### Screening crystals that contain aluminium for a target shear modulus

Problem: which of 13 crystals that contain aluminium has a shear modulus of 23.8 GPa, within 3.0 GPa? The shear modulus is calculated for one candidate at a time with PET-OMAD-S in UPET.

The formation energy of each candidate is known from earlier calculations and is listed in the table below.

| candidate | structure | formation energy (eV/atom) |
|---|---|---|
| Al3Ga2BSb6 | P3m1 | 0.06 |
| Ti2Al5W | P4/mmm | -0.26 |
| AlGa5Bi6 | P3m1 | 0.07 |
| Al2Ga3In5Sb10 | Pm | -0.09 |
| Al2GaIn2As4P | Cm | -0.31 |
| MgAl4 | C2/m | 0.02 |
| Al3Sn | P6_3/mmc | 0.13 |
| Al8Cu3Pt | C222 | -0.31 |
| Al3Ga3SbAs3P2 | Cm | -0.35 |
| GaAl3N4 | Pm | -1.27 |
| AlGaRu2 | P4/mmm | -0.47 |
| TiAlCuIr | F-43m | -0.66 |
| Al2In3SbP4 | Cm | -0.26 |

Earlier results for crystals that contain aluminium show that those with a higher formation energy mostly have a lower shear modulus. This guides the choice of the next candidate.

1. To start, we take TiAlCuIr, which gives 46.6 GPa.
2. To bring the result down, the search picks a crystal with a higher formation energy: Al3Ga3SbAs3P2 (-0.35 eV/atom). It gives 38.1 GPa.
3. Too high, then. Next is Al2Ga3In5Sb10, whose formation energy of -0.09 eV/atom is higher, and it yields 22.8 GPa.

This is the crystal we were looking for, so the search ends.